The question here is which share of Co replaced by Ir gives TiAlCoRu (F-43m) a density of 7.34 g/cm³, to within 0.20 g/cm³. Calculations with MACE-MPA-0, run in MACE 0.3.16, are used to answer it. Calculations are available only at the following settings: 0, 33.3, 66.7 and 100 %.

Run 1 is made at 100 %. It gives 10.73 g/cm³. The value obtained at the extreme setting used first is too high. This leaves only the settings on one side to be examined, beginning with 33.3 %, for which the calculation gives 8.48 g/cm³. The last step went the right way but not far enough, so the next run is at 0 %, further on. It gives 7.30 g/cm³. The deviation from the target is now within the tolerance. The search therefore ends after three runs.